### Finding the biaxial strain in the (010) plane that gives GeSnO4 (Cmmm) a chosen in-plane stress

At what biaxial strain in the (010) plane does the in-plane stress of GeSnO4 (Cmmm) come to -23.59 GPa, give or take 2.00 GPa? This search answers the question with rigid-ion Morse calculations run in LAMMPS. Runs are available at -3, -1.5, +1.5 and +3 % and at no other settings.

The search opens with a run at +3 %, which gives 16.86 GPa.

The value obtained so far is too high. Since more stretching needs more tensile stress, the next run uses -1.5 %, which gives -10.58 GPa.

From the last two results, a linear estimate places the target at roughly -3.6 %. The run at -3 %, the nearest available setting, yields -22.90 GPa.

With this result inside the tolerance, we stop after three runs.

The following table gathers the runs described above, kept in the order in which they were done.

```
strain (%)  in-plane stress (GPa)
3                           16.86
-1.5                       -10.58
-3                         -22.90
```